Calculations at the TASK level in VASP 6.6.1 are used here to find, one by one, which of 13 crystals of two elements has a band gap of 3.949 eV, within 0.200 eV. Relaxation of the structures had been done with HSE06 before this step. Each candidate comes with a known mean atomic mass, listed here.

```
candidate    structure  mean atomic mass (u)
BN         zinc blende                  12.4
CdTe          wurtzite                 120.0
CaF2          fluorite                  26.0
SnO2             Fd-3m                  50.2
BaO          NiAs type                  76.7
MgS           wurtzite                  28.2
PbTe         rock salt                 167.4
Al2Ru             Fddd                  51.7
HfO2            Pca2_1                  70.2
MgTe         NiAs type                  76.0
HfO2          P4_2/nmc                  70.2
In2O3             R-3c                  55.5
InP           wurtzite                  72.9
```

Guiding the choice is a rule from earlier results for crystals of two elements: as mean atomic mass rises, band gap mostly falls.

1. The search begins with CdTe, which gives 1.961 eV.
2. Since the result is too low, BaO is chosen next for its lower mean atomic mass of 76.7 u, and it gives 3.950 eV.

That matches 3.949 eV closely enough, so the search stops after two runs.